Among 9 crystals of space group Imm2, one with a mean nearest-neighbour distance of 3.0156 Å, within 0.0400 Å, was sought. Each candidate was calculated in turn with PBEsol in VASP 6.6.1. Each candidate's mean atomic mass was known beforehand, as listed here.

| candidate | mean atomic mass (u) |
|---|---|
| NaLi2N3O6 | 15 |
| LiInB2C2 | 28 |
| CoNi3RuSi10 | 41 |
| Au2GeSe3 | 117 |
| BaCaNb2O6 | 46 |
| Al2GaAs3 | 58 |
| Pb5Te2Se2S | 148 |
| CsRbIn2BrCl5 | 71 |
| Hf2TiCN2 | 74 |

For crystals of space group Imm2, earlier results indicated that the mean nearest-neighbour distance is mostly larger where the mean atomic mass is higher. This was used to pick candidates.

The search began with Al2GaAs3, whose mean nearest-neighbour distance came out as 2.4561 Å.

Being too low, this pointed to a crystal with a higher mean atomic mass. The choice was Au2GeSe3, with 117 u, and it gave 2.4662 Å.

To raise the value, a higher mean atomic mass was needed. Pb5Te2Se2S, with a mean atomic mass of 148 u, came next and gave 3.0412 Å.

This was the crystal that had been looked for, and the search ended after three runs.